Selection from films with (001) faces on the basis of surface energy

This memo sets out a search among 10 films with (001) faces for a surface energy of 0.339 J/m² within 0.050 J/m², calculating one candidate at a time with PBE in Quantum ESPRESSO 7.5. For each candidate, the mean nearest-neighbour distance from previous calculations is tabulated below.

```
candidate	crystal structure	film	mean nearest-neighbour distance (Å)
Al3Ag(001)	C2/m	9.9 Å	2.6991
Hf2TiN3(001)	Immm	9.4 Å	2.1515
Sc2Pt(001)	Pnma	8.3 Å	2.6401
OsS2(001)	Pa-3	8.5 Å	2.2642
CaSe(001)	rock salt	17.9 Å	2.9515
TiO2(001)	rutile	7.4 Å	1.8789
InP(001)	rock salt	11.1 Å	2.7211
CoNi2Si6(001)	Immm	17.1 Å	2.3156
LaAs(001)	rock salt	12.4 Å	3.0414
HfTiO4(001)	P2/c	7.7 Å	1.9489
```

In films with (001) faces, earlier calculations show the surface energy tending to be lower when the mean nearest-neighbour distance is larger. Candidates are chosen with this in mind. The first calculation, for CoNi2Si6(001), yields 1.293 J/m². The value exceeds the target. We therefore moved to CaSe(001), whose mean nearest-neighbour distance is larger at 2.9515 Å, and obtained 0.368 J/m². This is the crystal sought, and the search ends after two runs.